The question is at which pressure the density of YN (rock salt) reaches 6.67 g/cm³, within 0.04 g/cm³. Calculations with LDA in the unnamed code answer it. Values can be obtained at -2, -1, 0, 0.9, 2.1, 4.5, 9, 15, 22.5 and 30 GPa, but not in between.

The search starts at 0 GPa. This gives 6.11 g/cm³. The result so far is too low. Since pressure raises the density, the next setting is 15 GPa. It gives 6.55 g/cm³. By a linear estimate from the last two runs, the target lies at about 19.09 GPa. The next run is at 22.5 GPa, the closest setting. It gives 6.75 g/cm³. The settings 15 GPa and 22.5 GPa are neighbours. The target of 6.67 g/cm³ lies between their results. Neither result is within the tolerance. The closest is 22.5 GPa, with 6.75 g/cm³. A straight line between the two results reaches the target at about 19.50 GPa.